The task is to find, among 13 films with (110) faces, a crystal whose electron affinity is 3.873 eV within 0.100 eV. Calculations with PBEsol in GPAW 26.7.0 treat one candidate after another.

Known from earlier work, the band gap of each candidate is shown below.

| candidate | crystal structure | film | band gap (eV) |
|---|---|---|---|
| KF(110) | rock salt | 20.6 Å | 4.83 |
| Cd2TeSe(110) | Pmn2_1 | 8.0 Å | 1.06 |
| GeSnSeS(110) | Pmc2_1 | 11.7 Å | 0.80 |
| Cd3SeS2(110) | Cmc2_1 | 12.6 Å | 1.51 |
| SrPbTe2(110) | – | 9 Å, Pb at the surface | 0.76 |
| AlSb(110) | zinc blende | 4.4 Å | 1.36 |
| GaInTl2Se4(110) | P2/m | 17.0 Å | 0.20 |
| NaAgO(110) | half-Heusler | 3.9 Å | 0.77 |
| ZnS(110) | zinc blende | 7.6 Å | 2.46 |
| MgWO4(110) | I4_1/amd | 4.8 Å | 3.57 |
| Zn5Se3O2(110) | – | 10 Å, O at the surface | 0.42 |
| SiS2(110) | I-42d | 11.4 Å | 2.38 |
| NaCl(110) | rock salt | 21.8 Å | 4.40 |

Previous work on films with (110) faces shows that their band gaps and electron affinities mostly move in opposite directions, which guides the selection. The calculation for KF(110), the first candidate, gives 0.816 eV. This is too low, so a crystal with a smaller band gap is next: SrPbTe2(110), with 0.76 eV. It gives 4.317 eV. The last two results, joined by a straight line, reach the target at a band gap of about 1.28 eV. Next comes AlSb(110), the closest left at 1.36 eV, which gives 3.812 eV. That settles the search: this crystal is the one wanted.